### Selecting from crystals that contain germanium by band gap

Using DD-RSH-CAM in the unnamed code, the band gap is calculated for candidates from 10 crystals that contain germanium in turn until one lies within 0.20 eV of 5.49 eV. The calculations use geometries relaxed earlier with r2SCAN. Each candidate's mean atomic mass is known beforehand and is given in the table below.

```
candidate	structure	mean atomic mass (u)
Zr2TiGeO8	I-4	36
Zr2GeSnO8	I-4	42
Zr2SiGeO8	I-4	34
GeSnO4	I4_1md	43
Sc2Ge2O7	C2/m	32
MgGeO3	Cmcm	29
GeSn3O8	Immm	46
GeF3	Fm-3m	32
ZnGeP2	I-42d	50
Hf2GeN4	I-42d	69
```

The candidates are crystals that contain germanium. For such crystals that contain germanium, earlier results link a higher mean atomic mass with a smaller band gap in most cases. The choice relies on this link.

The first calculation, for Zr2GeSnO8, yields a band gap of 6.62 eV. To bring the value down, GeSn3O8 is calculated next, with a higher mean atomic mass of 46 u. It yields 4.32 eV. Fitting a straight line to the last two points gives a target mean atomic mass near 44 u. GeSnO4, with 43 u, is the nearest candidate left and gives 4.55 eV. No remaining candidate has a mean atomic mass between 42 u and 43 u, which is where the results and the search rule place the wanted crystal. The search therefore ends without a match after three runs. Of the crystals computed, GeSnO4 came closest, with 4.55 eV.